Using PBEsol+D3(BJ) in SIESTA 5.4.2, we calculate the ionisation energy of 14 single layers one by one until one reaches 5.97 eV within 0.06 eV. We take the crystal structures as relaxed with PBE+D3(BJ) and do not relax them again. Each candidate already has a calculated band gap, shown in the table.

```
candidate,band gap (eV)
BiSbTe3,0.846
Tl2O,0.847
InSe,1.714
BiSbTe2Se,0.883
MgCdCl4,4.314
SnSeS,0.921
BiSb5Te9,0.792
Sb2Se3,0.830
Bi2Te2S,0.989
GaSe,2.115
In8Te2Se5S,1.575
Sb2Te2Se,0.705
CuI,2.529
InCuP2Se6,0.589
```

Among single layers, a larger band gap mostly goes with a higher ionisation energy, according to earlier results. The search uses this to pick the next candidate.

1. The first candidate is BiSb5Te9, and its ionisation energy comes out as 5.04 eV.
2. Too low. The next candidate, InSe, has a larger band gap (1.714 eV) and yields 5.96 eV.

With this result the search finds its crystal and stops after two runs.